Sought: the biaxial strain in the (100) plane at which the density of Ni4SiGe3 (Pm) reaches 7.62 g/cm³, within 0.01 g/cm³. This is answered by calculations with MACE-MPA-0 in MACE. Only the settings -2.4, -1.6, -0.8 and 0 % can be used for runs.

At 0 %, the first result is 7.51 g/cm³. So far the result is too low. It is known that stretching a crystal usually lowers its density. The next setting was therefore -1.6 %, which gave 7.62 g/cm³. This is close enough to the target. The search was completed in two runs.